I search for the share of Ge replaced by Sn that gives SiGe3O8 (C2/m) a lattice parameter b of 5.98 Å (tolerance 0.03 Å), calculating with r2SCAN+D3(BJ) in the unnamed code. I can only run the calculations at 0, 33.3, 66.7 and 100 %.

First run at 0 %: 5.64 Å.

The first run already sat at an end of the available settings and gave a value that is too low. Only one direction is left to try. I took 66.7 %, which gives 6.00 Å. That is inside the tolerance, and I need no further runs.